This section searches 9 crystals of space group P2_1 for a crystal with a band gap of 3.44 eV, to within 0.10 eV. Each candidate in turn is calculated in VASP 6.6.1 with MS2. Geometries were taken from an earlier relaxation with PBEsol.

For every candidate the mean atomic mass is known in advance. The values are given below.

```
candidate  mean atomic mass (u)
LaTaO4                       64
SiGeO4                       27
Pd2TeSe3                     96
ScTaO4                       48
YTaO4                        56
CoIrSi2                      77
CoPtSi2                      78
HfTiO4                       48
LuTaO4                       70
```

Within crystals of space group P2_1, earlier results show the band gap mostly falling as the mean atomic mass rises, so that a higher mean atomic mass points to a smaller band gap. This guides the selection.

For CoIrSi2, the first candidate, the calculation gives 0.00 eV. This is too low, so a crystal with a lower mean atomic mass comes next: SiGeO4, with 27 u. It gives 4.34 eV. With the last value too high, ScTaO4 is taken next, as its mean atomic mass (48 u) is higher. The calculation yields 3.36 eV. This crystal is the one sought, and the search ends after three runs.